The goal is an elastic constant C11 of 187 GPa, within 5 GPa, among 10 crystals of three elements. We calculate candidates one by one with MACE-MPA-0 in MACE. The table below lists the mean nearest-neighbour distance of each candidate from earlier calculations.

| candidate | mean nearest-neighbour distance (Å) |
|---|---|
| Ni3Pd3Sb2 (I-4m2) | 2.6832 |
| Al3Ni2Au3 (P4mm) | 2.5878 |
| NiReSb (half-Heusler) | 2.5439 |
| CoCu2Pt (P4mm) | 2.5653 |
| Al2CoPt3 (P4mm) | 2.5539 |
| Ga2CO (R-3m) | 2.1572 |
| Cr6CdGe (Pm-3) | 2.2512 |
| ZrCdO3 (cubic perovskite) | 2.2490 |
| Ni2PdPt (P4mm) | 2.5512 |
| Co2NiIr (P3m1) | 2.4937 |

For crystals of three elements, earlier results link a larger mean nearest-neighbour distance to a lower elastic constant C11 in most cases, and we pick candidates accordingly.

Our first calculation, for Ni2PdPt, yields 326 GPa. We need a lower result, so we take Ni3Pd3Sb2, with a larger mean nearest-neighbour distance of 2.6832 Å. The calculation gives 190 GPa. The search therefore ends with this crystal as the one we are looking for.